This section finds the biaxial strain in the (001) plane at which the density of states near the Fermi level of NbCoRuMo (Pmmm) comes to 0.996 states/eV per atom, within 0.007 states/eV per atom, using calculations with PBEsol in SIESTA. Calculations are available only at -2.4, -1.2, 0, +1.2 and +2.4 %.

The calculation at 0 %, the first in the series, gives 1.066 states/eV per atom. That is too high. To find out which way the value moves, a second run is made at +1.2 %, and it gives 1.111 states/eV per atom. A straight line through the last two runs reaches the target at about -1.9 %. The nearest available setting is -2.4 %, which gives 1.000 states/eV per atom. The result is within the tolerance, and with that the search is complete after three runs.